This study searches 12 crystals of three elements for a maximum zone-centre phonon frequency without LO shift of 375.5 cm⁻¹ within 20.0 cm⁻¹. Each candidate is evaluated in turn with LDA as implemented in CP2K. The mean nearest-neighbour distance of each candidate, known from earlier calculations, is listed below.

| candidate | structure | mean nearest-neighbour distance (Å) |
|---|---|---|
| ZnSnSe2 | R3m | 2.53 |
| Cd2PI | R3m | 2.58 |
| Ni2AsP | P-6m2 | 2.33 |
| Cd4TeSe3 | P3m1 | 2.64 |
| ScAlN2 | P4/mmm | 2.13 |
| Al4As3P | P-43m | 2.40 |
| TiSn3S8 | R-3m | 2.48 |
| As2Te2S | R-3m | 2.73 |
| InBN2 | P-4m2 | 1.77 |
| In4Sb3P | P-4m2 | 2.71 |
| Sc2AlN3 | P-3m1 | 2.13 |
| Ga3AlAs4 | P-43m | 2.43 |

Previous results for crystals of three elements reveal an inverse correlation: those with a larger mean nearest-neighbour distance mostly exhibit a lower maximum zone-centre phonon frequency without LO shift. This informs the order of evaluation.

The initial calculation, for As2Te2S, returns a maximum zone-centre phonon frequency without LO shift of 235.7 cm⁻¹.

The result is below the target, so ZnSnSe2, with a smaller mean nearest-neighbour distance of 2.53 Å, is calculated next and gives 250.9 cm⁻¹.

As this falls short of the target, a crystal with a smaller mean nearest-neighbour distance is chosen next: Al4As3P, with 2.40 Å, which gives 403.2 cm⁻¹.

From a linear estimate through the last two points, the target should lie at a mean nearest-neighbour distance of approximately 2.42 Å. We therefore calculate Ga3AlAs4 (2.43 Å), the nearest remaining candidate, obtaining 362.4 cm⁻¹.

The target is reproduced within the tolerance, and this crystal is accordingly selected.